## Minimum direct gap screening across crystals that contain arsenic

The aim is to find, among 10 crystals that contain arsenic, one with a minimum direct gap of 0.763 eV (tolerance 0.060 eV). Each candidate is calculated in turn with r2SCAN in GPAW. Structures were not relaxed at this level but taken from a PBEsol relaxation. The mean atomic mass of each candidate is already known:

```
candidate	structure	mean atomic mass (u)
FeAsS	P2_1/c	54
AlGa2As2P	Imm2	58
ZnSnAs2	I-42d	83
Al2GaAs2P	P3m1	51
SrAs2O6	P-31m	37
In3SbAsP	Cm	95
Mg3AsP	Cmme	36
Ga5SbAs4	Imm2	77
Ga7As3P4	Cm	60
Ga5InAs6	R3	76
```

Previous results for crystals that contain arsenic say that a higher mean atomic mass mostly means a smaller minimum direct gap, at least within this group. The search relies on that.

Starting with In3SbAsP, the minimum direct gap comes out as 0.156 eV. Too low. Moving to a lower mean atomic mass, I ran ZnSnAs2 (mean atomic mass 83 u) and got 0.361 eV. Since the value is too low, a lower mean atomic mass is needed. Ga5SbAs4, with 77 u, gives 0.531 eV. Linear estimate from the last two points: mean atomic mass about 69 u. Nearest candidate left: Ga5InAs6 at 76 u. Result: 0.732 eV. This crystal meets the target within the tolerance. Total: four runs.